## Finding the pressure that gives Ba2SiO4 (Pnma) a chosen density

The question is this. At what pressure does the density of Ba2SiO4 (Pnma) reach 5.9 g/cm³, within 0.1 g/cm³? We answer it with r2SCAN+D3(BJ) calculations in the unnamed code. Only a fixed set of settings is allowed: 0, 1.5, 3 and 6 GPa.

To begin, we take 0 GPa. This yields 5.5 g/cm³. The current value is too low. It is known that pressure raises the density. This points towards 1.5 GPa, which gives 5.6 g/cm³. A straight line through the last two runs reaches the target at about 6.0 GPa. The nearest setting available is 6 GPa. It gives 5.9 g/cm³. This is within the tolerance, so the search ends.